The task is to find the pressure at which TiSi2C3 (P3m1) has a density of 3.720 g/cm³, to within 0.020 g/cm³. I use PBEsol in VASP for the runs. Only the following settings can be used for a run: 0, 5, 10, 15 and 20 GPa.

The run at 0 GPa comes first and gives 3.627 g/cm³. The value so far is too low. Since pressure raises the density, I moved to 5 GPa, which gave 3.726 g/cm³. That is within the tolerance, so the search stops here.